This protocol describes a search for the pressure at which the lattice parameter a of La2AlAs3 (P-6m2) equals 4.058 Å within 0.002 Å. All runs use PBEsol in GPAW. No settings other than 0, 0.5, 1, 1.5 and 2 GPa can be used for a run.

We begin with 0 GPa, which yields 4.081 Å. Known from physics: pressure usually shortens the lattice parameters. With the current value too high, the search moves to 0.5 GPa and obtains 4.070 Å. Drawing a straight line through the last two results, we expect the target near 1.05 GPa. The closest setting we can use is 1 GPa. It gives 4.058 Å. With this, the target of 4.058 Å is met within the tolerance, and the search stops.